This section searches 13 crystals that contain aluminium for a band gap of 2.42 eV ± 0.08 eV. Calculations use mBJ in VASP 6.6.1, one candidate at a time. All structures had been relaxed beforehand using PBE.

Each candidate is listed with its known mean atomic mass.

```json
[
  {"candidate": "Al4BiAs3", "structure": "P-4m2", "mean atomic mass (u)": 67.71},
  {"candidate": "YAl2InN4", "structure": "Pm", "mean atomic mass (u)": 39.21},
  {"candidate": "InAlN2", "structure": "R3m", "mean atomic mass (u)": 42.45},
  {"candidate": "AlGaBiP", "structure": "Pmm2", "mean atomic mass (u)": 84.16},
  {"candidate": "Al2Ga4As3P3", "structure": "Cm", "mean atomic mass (u)": 54.21},
  {"candidate": "LiMg6AlO8", "structure": "P4/mmm", "mean atomic mass (u)": 19.23},
  {"candidate": "AlGaSbAs", "structure": "Pmm2", "mean atomic mass (u)": 73.35},
  {"candidate": "AlBAsN", "structure": "P3m1", "mean atomic mass (u)": 31.68},
  {"candidate": "Al3GaS6", "structure": "R3", "mean atomic mass (u)": 34.30},
  {"candidate": "AlGa3In2N6", "structure": "Pm", "mean atomic mass (u)": 45.82},
  {"candidate": "Al2GaInAsP3", "structure": "Ima2", "mean atomic mass (u)": 50.79},
  {"candidate": "AlP", "structure": "zinc blende", "mean atomic mass (u)": 28.98},
  {"candidate": "AlSb", "structure": "wurtzite", "mean atomic mass (u)": 74.37}
]
```

In earlier results for crystals that contain aluminium, mean atomic mass and band gap mostly move in opposite directions: a higher mean atomic mass means a smaller band gap. This informs which candidate is tried. The first candidate is AlGaSbAs. Its band gap is 0.80 eV. Since the value is below the target, AlGa3In2N6 is chosen for its lower mean atomic mass (45.82 u). Result: 1.52 eV. The value is too low. AlBAsN, whose mean atomic mass is lower at 31.68 u, is calculated next and gives 1.13 eV. For AlBAsN, the deviation from the target increased despite the trend in mean atomic mass. The rule of thumb does not hold in every case. Since the value is below the target, LiMg6AlO8 is chosen for its lower mean atomic mass (19.23 u). Result: 5.39 eV. Fitting a straight line to the last two points gives a mean atomic mass of about 27.91 u. AlP, at 28.98 u, is the nearest match left. It yields 2.45 eV. This is the crystal being searched for, and the search ends.